Here's the question. We have 10 crystals that contain indium. Which one has an elastic constant C12 of 38 GPa, within 2 GPa? We calculate the elastic constant C12 with PBE in VASP 6.6.1, one candidate at a time.

The table below shows the mean nearest-neighbour distance for each candidate. We have these from earlier calculations.

```
candidate,structure,mean nearest-neighbour distance (Å)
La3InB,Pm-3m,2.89
Li2LuInO4,I-4m2,2.19
In4Sb3P,P-43m,2.73
LuInCu2O4,P-3m1,1.94
YAl2InN4,P3m1,1.98
GaInP2,P3m1,2.45
In4P3N,P-43m,2.38
Sc3InB,Pm-3m,2.54
InAlN2,P4/mmm,2.22
LiInS2,I-42d,2.46
```

In crystals that contain indium, earlier results link the two the other way round. A larger mean nearest-neighbour distance mostly means a lower elastic constant C12. We let that steer the choice.

Start with Li2LuInO4. It comes out at 163 GPa.

Above target. Next is La3InB, whose mean nearest-neighbour distance is larger, at 2.89 Å. We get 31 GPa.

Too low. So next we want a smaller mean nearest-neighbour distance. That's In4Sb3P, at 2.73 Å. It gives 31 GPa.

That's below the target. We go for a smaller mean nearest-neighbour distance: Sc3InB, with 2.54 Å. Result: 37 GPa.

Good. This is the crystal we wanted.